The question is which strain along [110] under uniaxial stress gives Al2CoCu (P4/mmm) a minimum optical phonon frequency of 126.19 cm⁻¹, allowing a deviation of 0.50 cm⁻¹. I answer it with MACE, at the MACE-MPA-0 level. Only the settings 0, +0.8, +1.6 and +2.4 % are open to calculation.

At 0 % the result is 132.12 cm⁻¹. I began at an extreme setting, and the value came out too high. That leaves the settings on a single side, and of these I take +1.6 % next. The result is 125.85 cm⁻¹. This result lies close enough to 126.19 cm⁻¹, and the search ends after two runs.